Working out the strain along [0001] under uniaxial stress needed for a given transverse strain in Si3Ge (P3m1)

The question was at which strain along [0001] under uniaxial stress the transverse strain of Si3Ge (P3m1) would reach 0.211 %, within 0.020 %, and we answered it with PBE calculations in VASP 6.6.1. Only the settings -1.6, -0.8, +0.8 and +1.6 % are admissible for the calculations.

To begin with we ran at +1.6 %, and the result was −0.197 %. At this point the value was too low. We knew that a crystal that is stretched in one direction usually shrinks across it, so we moved to −0.8 %, which gave 0.107 %. Joining the last two results with a straight line pointed to about −1.62 % for the target. The run at −1.6 %, the nearest available setting, gave 0.220 %. That fell inside the tolerance, and we were done after three runs.